We screen 8 crystals that contain lead for a minimum direct gap of 1.851 eV, with a tolerance of 0.060 eV. Each calculation uses rSCAN in GPAW and treats a single candidate. Previous calculations provide the formation energy for all candidates. The table below collects them.

```
candidate         structure  formation energy (eV/atom)
CdPbSe2                P3m1                     -0.5694
PbTiO3     cubic perovskite                     -2.5062
CdPbTe2                P3m1                     -0.3910
SiPbC2                 P3m1                      0.7931
ZrAl2PbO6             I-42m                     -2.8069
HgPbS2                 P3m1                     -0.3409
CdPbS2                 P3m1                     -0.6055
PbSe              rock salt                     -0.6657
```

Previous results on crystals that contain lead indicate that the minimum direct gap is mostly smaller where the formation energy is higher. The search relies on this trend.

The first candidate is ZrAl2PbO6. Its minimum direct gap comes out as 3.051 eV.

This exceeds the target. The next candidate has a higher formation energy. We choose PbSe, with -0.6657 eV/atom, which yields 0.593 eV.

This falls short of the target. The next candidate has a lower formation energy. We choose PbTiO3, with -2.5062 eV/atom, which yields 1.888 eV.

The target, 1.851 eV, is thus met by this crystal. In total the search took three runs.